Of 12 crystals that contain selenium, I want the one whose minimum direct gap is 0.5 eV, within 0.1 eV. Calculations with LDA (VWN) in FLEUR MaX-R8.1 are done for one candidate at a time. Structural relaxation was done beforehand with r2SCAN.

The mean atomic mass of each candidate is already known and is listed below.

```json
[
  {"candidate": "MgSe", "structure": "P4_2/mnm", "mean atomic mass (u)": 51.6},
  {"candidate": "Ca3SeO2", "structure": "P-3m1", "mean atomic mass (u)": 38.5},
  {"candidate": "Zn2Cd2SeS3", "structure": "P3m1", "mean atomic mass (u)": 66.3},
  {"candidate": "MgPb2Se2S", "structure": "P3m1", "mean atomic mass (u)": 104.8},
  {"candidate": "Pb6SeS5", "structure": "C2/m", "mean atomic mass (u)": 123.5},
  {"candidate": "Mg2ZnCdSeS3", "structure": "Cm", "mean atomic mass (u)": 50.2},
  {"candidate": "CaCo2Se4", "structure": "spinel", "mean atomic mass (u)": 67.7},
  {"candidate": "PbSe", "structure": "rock salt", "mean atomic mass (u)": 143.1},
  {"candidate": "Be4Te3Se", "structure": "P-4m2", "mean atomic mass (u)": 62.2},
  {"candidate": "Zn4Se3S", "structure": "P-43m", "mean atomic mass (u)": 66.3},
  {"candidate": "ZnCu2SiSeS3", "structure": "Cm", "mean atomic mass (u)": 49.5},
  {"candidate": "Pb5Se4S", "structure": "Immm", "mean atomic mass (u)": 138.4}
]
```

Earlier results for crystals that contain selenium show that those with a higher mean atomic mass mostly have a smaller minimum direct gap. This guides the choice of the next candidate. Zn2Cd2SeS3 is calculated first and gives 0.9 eV. That is too high, so the next candidate should have a higher mean atomic mass: MgPb2Se2S, with 104.8 u. It gives 0.6 eV. This is the crystal that was looked for, so the search ends here.